## Searching among films that contain antimony for a prescribed ionisation energy

Among 10 films that contain antimony, we seek one whose ionisation energy is 5.05 eV within 0.07 eV, calculating candidates one by one with HSE06 in VASP. Before these calculations, the structures were relaxed using r2SCAN. For each candidate the band gap has been computed before, and the results are set out here.

```
candidate          crystal structure    film  band gap (eV)
Al3SbAs2(11-20)                 P3m1  10.3 Å          1.237
Ga3In2Sb5(100)                  Imm2   6.7 Å          0.701
AlGa2SbAs2(11-20)               P3m1  10.3 Å          1.236
Al4Sb3As(11-20)                  R3m  10.7 Å          1.194
YPtSb(110)              half-Heusler   9.2 Å          0.224
Al4Sb2AsP(010)                    Cm   8.3 Å          1.591
In2SbAs(11-20)                  P3m1   6.7 Å          1.328
B5SbAs4(11-20)                   R3m   6.9 Å          1.123
B5Sb2AsP2(11-20)                 R3m   3.4 Å          2.023
ScNiSb(110)             half-Heusler  12.8 Å          0.466
```

For films that contain antimony, previous results indicate that the ionisation energy tends to be higher when the band gap is larger. This tendency informs which candidate is tried.

The calculation for In2SbAs(11-20), the first candidate, yields 5.38 eV.

Being too high, the result points towards a smaller band gap. The choice falls on B5SbAs4(11-20) (1.123 eV), which gives 5.58 eV.

Against expectation, B5SbAs4(11-20) lies further from the target than before, which shows that the band gap alone does not decide the outcome. We proceed with the search. To lower the result, a candidate with a smaller band gap is needed, and Ga3In2Sb5(100) (0.701 eV) is calculated next, giving 5.02 eV.

The result agrees with the target of 5.05 eV to within the tolerance, so this crystal is the one required.